This search seeks the share of Al replaced by Sc for which GaAlAs2 (P3m1) has a lattice parameter c of 6.7019 Å, with a tolerance of 0.0300 Å. Each run is an r2SCAN calculation performed in the unnamed code. Within this study, a crystal can be evaluated at 0, 33.3, 66.7 and 100 % only.

The search begins at 0 %, where the result is 6.5891 Å. The first run lay at the limit of the available settings, and its value is too low. Of the settings left, 66.7 % is taken next. The result is 6.7654 Å. A straight line through the last two results reaches the target at about 43 %. The nearest available setting, 33.3 %, gives 6.6374 Å. Although 6.7019 Å lies between the results for 33.3 % and 66.7 %, which are adjacent among the available settings, neither result falls within the tolerance. Of the two, 66.7 % comes closest, with 6.7654 Å. Interpolating linearly gives an estimate of about 50 %.